This entry tracks a search over strain along [100] under uniaxial stress for SrClF (P4/nmm). The target is a band gap of 5.885 eV within 0.009 eV, and each run uses PBEsol in CP2K 2026.2. We can run at -1.5, 0, +1.5 and +3 %, with nothing in between.

Starting point 0 % yields 5.958 eV. Above target so far. To find out which way to go, the next run is at +3 % and gives 5.803 eV.

The target should fall at about +1.4 %, going by a straight line through the last two runs. +1.5 % is the nearest available choice and gives 5.882 eV. This meets the tolerance. Search finished.